Among 8 crystals that contain tungsten, we look for a formation energy of -1.0591 eV/atom with a tolerance of 0.0400 eV/atom. The formation energy of each candidate is calculated with r2SCAN in VASP, one at a time. The following table shows each candidate with its known mean atomic mass.

```
candidate	mean atomic mass (u)
HfW (P4/mmm)	181.17
W2MoO9 (Cmmm)	50.64
Ba2ZnWSe6 (Fm-3m)	99.77
W3Mo2 (Fmmm)	148.68
Ta2NbW5 (I4/mmm)	171.75
Ta2NbW3 (Cmmm)	167.72
WMo3N4 (C2/m)	65.96
TaNb2W3 (C2/m)	153.05
```

To decide which candidate to try, we use what is known about crystals that contain tungsten. Earlier results show that those with a higher mean atomic mass mostly have a higher formation energy. The first candidate is TaNb2W3. Its formation energy comes out as -0.0672 eV/atom. The value exceeds the target, so a crystal with a lower mean atomic mass comes next. For Ba2ZnWSe6, with 99.77 u, the result is -1.0417 eV/atom. No further crystals need to be checked, because this result is within the tolerance. This crystal is the one that was looked for.